**Effect of strain along [0001] under uniaxial stress on the mean nearest-neighbour distance of V2O3 (R-3c)**

The question is at which strain along [0001] under uniaxial stress the mean nearest-neighbour distance of V2O3 (R-3c) reaches 1.944 Å, within 0.001 Å. We answer it with PBEsol calculations in the unnamed code. Keep in mind that the calculations are available at -2.4, -1.2, 0, +1.2 and +2.4 % and at no other settings.

Starting at 0 %, we obtain 1.947 Å. At this point the result is too high. It is known that stretching a crystal usually moves its atoms apart. Following that, the next run uses -2.4 %, and the value there is 1.940 Å. A linear estimate from the last two runs puts the target near -1.0 %. We run at -1.2 %, the closest available setting, and get 1.944 Å. That result is close enough to the target, and the search ends.